This section determines which strain along [001] under uniaxial stress brings the minimum direct gap of SiGeO4 (P-42_1m) to 2.798 eV within 0.008 eV, using PBEsol in VASP. Calculations are available only at 0, +0.5, +1 and +1.5 %.

The search starts at +1 %, where the result is 2.853 eV. Since the result is too high and its dependence on the setting is not yet known, a second run follows at 0 %. It yields 2.964 eV. A straight line through the previous two results crosses the target at about +1.50 %. Taking the nearest available setting, +1.5 %, yields 2.799 eV. This meets the target 2.798 eV within the tolerance, and no further run is needed.